### Matching a set formation energy: survey of crystals that contain antimony

This memo sets out a search among 8 crystals that contain antimony for a formation energy of 0.53 eV/atom within 0.01 eV/atom, calculating one candidate at a time with r2SCAN in GPAW 26.7.0. For guidance, the mean atomic mass of each candidate, already known, is tabulated below.

<table>
<tr><th>candidate</th><th>structure</th><th>mean atomic mass (u)</th></tr>
<tr><td>CsSb</td><td>P6_3/mmc</td><td>127</td></tr>
<tr><td>AlGa2InSb3As</td><td>Cm</td><td>90</td></tr>
<tr><td>MgSnSb2</td><td>R3m</td><td>97</td></tr>
<tr><td>AlIn3Sb2As2</td><td>C2</td><td>96</td></tr>
<tr><td>In6Sb2P3N</td><td>P3m1</td><td>87</td></tr>
<tr><td>Al2SbAs</td><td>R3m</td><td>63</td></tr>
<tr><td>In4SbP3</td><td>P-43m</td><td>84</td></tr>
<tr><td>Na4Mg4SbP3</td><td>Cm</td><td>34</td></tr>
</table>

In crystals that contain antimony, earlier calculations show the formation energy tending to be higher when the mean atomic mass is higher. Candidates are chosen with this in mind.

Starting with In6Sb2P3N, the formation energy comes out at -0.11 eV/atom. The value falls short of the target. We therefore moved to MgSnSb2, whose mean atomic mass is higher at 97 u, and obtained -0.17 eV/atom. MgSnSb2 departs from the rule of thumb, its result lying further from the target, so the mean atomic mass alone is an imperfect guide. Next comes CsSb, chosen for its higher mean atomic mass of 127 u because the last result was too low, and it yields 0.53 eV/atom. This crystal fits the target, and the search stops here.